Problem: at which pressure does the volume per atom of WSeS (P-6m2) reach 16.773 Å³, within 0.040 Å³? Calculations with PET-OMAD-S+D3(BJ) in UPET answer this. At settings other than 0, 1.5, 3 and 4.5 GPa, no runs are possible.

Run one is made at 0 GPa and gives 17.672 Å³. Here the value is too high. It is known that pressure lowers the volume per atom, so 3 GPa is chosen next. The run gives 17.034 Å³. Next comes 4.5 GPa, the available setting nearest to 4.2 GPa, where a straight line through the last two runs reaches the target. It gives 16.773 Å³. This is within the tolerance, so the search ends here.

Each run mentioned above appears in the following table, in the order it was made.

\begin{tabular}{lr}
\hline
pressure (GPa) & volume per atom (Å³) \\
\hline
0 & 17.672 \\
3 & 17.034 \\
4.5 & 16.773 \\
\hline
\end{tabular}